## A survey of films with (010) faces for a prescribed ionisation energy

To find a crystal with an ionisation energy of 6.690 eV, within 0.200 eV, among 13 films with (010) faces, the candidates are calculated successively with LAK in VASP 6.6.1. Relaxation of the crystal structures was carried out in advance with r2SCAN. Previous calculations supply the following values of the band gap for the candidates.

| candidate | crystal structure | film | band gap (eV) |
|---|---|---|---|
| MgSiN2(010) | Pna2_1 | 16.2 Å | 3.603 |
| ZrHfO4(010) | Pmmn | 7.1 Å | 4.093 |
| MgHf2O5(010) | Cmcm | 10.3 Å | 3.796 |
| Al2InBi2As(010) | Cm | 8.9 Å | 1.027 |
| Al3AsPN(010) | Imm2 | 7.4 Å | 1.232 |
| Sr3P4(010) | Fdd2 | 12.9 Å | 1.278 |
| Cd2Pb3Se5(010) | C2/m | 12.0 Å | 1.509 |
| CdSb(010) | Pbca | 12.4 Å | 0.817 |
| SiGeO4(010) | Pc | 21.2 Å | 3.479 |
| RbO(010) | Immm | 11.9 Å | 1.542 |
| Ge6TeSe5(010) | Cm | 17.8 Å | 0.846 |
| ZnBeHgTe3(010) | Cm | 8.5 Å | 1.982 |
| BiSI(010) | Pnma | 4.2 Å | 2.733 |

For films with (010) faces, earlier results suggest that a larger band gap usually accompanies a higher ionisation energy, and the candidates are chosen with this in mind.

1. The search begins with Al2InBi2As(010), whose ionisation energy is calculated to be 4.596 eV.
2. Being too low, this value points to a crystal with a larger band gap. ZnBeHgTe3(010), with 1.982 eV, is calculated next and gives 5.320 eV.
3. A linear estimate from the last two results suggests a band gap of roughly 3.789 eV. Among the candidates left, MgHf2O5(010) (3.796 eV) is nearest, and its calculation yields 7.502 eV.
4. Drawing a straight line through the two most recent results, the target corresponds to a band gap of approximately 3.121 eV. The closest remaining candidate is SiGeO4(010), at 3.479 eV, which gives 8.351 eV.
5. The result for SiGeO4(010) has moved away from the target, contrary to the rule of thumb, which indicates that the band gap is not the only factor involved. The search nonetheless continues. Since the value exceeds the target, the next candidate should have a smaller band gap. The choice falls on BiSI(010) (2.733 eV), which gives 6.661 eV.

This identifies the crystal sought, and the search concludes after five runs.